The band gap of crystals that contain cadmium: looking for a target value

The question in this section is which of 16 crystals that contain cadmium has a band gap of 1.280 eV, to within 0.200 eV. The band gap was calculated one candidate at a time with GLLB-SC in GPAW 26.7.0. Before these calculations, the structures were relaxed using a different method, r2SCAN.

For each candidate, the known mean atomic mass is shown in the table below.

| candidate | mean atomic mass (u) |
|---|---|
| MgCd5S6 (P31m) | 64.89 |
| Zn3Cd2HgS6 (P1) | 67.83 |
| Cd3Te2Se (P31m) | 111.90 |
| MgZnCdHgTe4 (Aem2) | 114.14 |
| SrCdPF (P4/nmm) | 62.50 |
| Mg2ZnCdSeS3 (Cm) | 50.19 |
| ZnCd2Te2Se (Imm2) | 104.06 |
| Cd2Bi2S4IBr (Cm) | 97.78 |
| Cd2PbSe3 (P3m1) | 111.49 |
| ZnCdSe2 (R3m) | 83.93 |
| Zn3CdTe4 (P-43m) | 102.37 |
| KCdF3 (cubic perovskite) | 41.70 |
| Cd5HgSeS5 (Cm) | 83.49 |
| Mg6ZnCdO8 (P2/m) | 28.23 |
| MgCd2Se2S (P2_1) | 73.19 |
| MgZnCdTeSe2 (Cmc2_1) | 81.27 |

Previous results indicate that, for crystals that contain cadmium, those with a higher mean atomic mass tend to have a smaller band gap. I used this to select the candidates.

The search started with KCdF3, giving a band gap of 6.212 eV. Since the result is too high, I moved to MgZnCdHgTe4, whose mean atomic mass is higher at 114.14 u, and this gives 1.387 eV. This lies close enough to the target of 1.280 eV, so the search ended with this crystal after two runs.